## Setting pressure to reach a given mean nearest-neighbour distance in Au (fcc)

Search over pressure for Au (fcc). Goal: mean nearest-neighbour distance = 2.867 Å within 0.003 Å. Runs: PBEsol, VASP 6.6.1. Runs are available only at 0, 4, 8, 12 and 16 GPa.

First run at 0 GPa gives 2.886 Å.
Because pressure usually brings the atoms closer together, a value that is too high calls for a step toward 4 GPa. Run at 4 GPa: 2.866 Å.
This is within the tolerance around the target of 2.867 Å, so the search ends here after two runs.
Interpolation between the bracketing runs gives about 3.80 GPa for 2.867 Å.